Target: a density of 3.52 g/cm³ for NaCl (rock salt), to within 0.05 g/cm³, by varying the share of Cl replaced by I. Calculations were done with PBEsol in VASP. The settings open to us are limited to 0, 33.3, 66.7, 83.3 and 100 %.

The run at 83.3 % comes out at 3.62 g/cm³. The value is above the target. With only one point the direction is unclear, so a second run at 66.7 % was made, giving 3.39 g/cm³. Neither 66.7 % nor 83.3 % gets within the tolerance of the target, although 3.52 g/cm³ lies between their results and the two settings are neighbours. The nearer is 83.3 %, giving 3.62 g/cm³. Interpolating linearly gives about 76 %.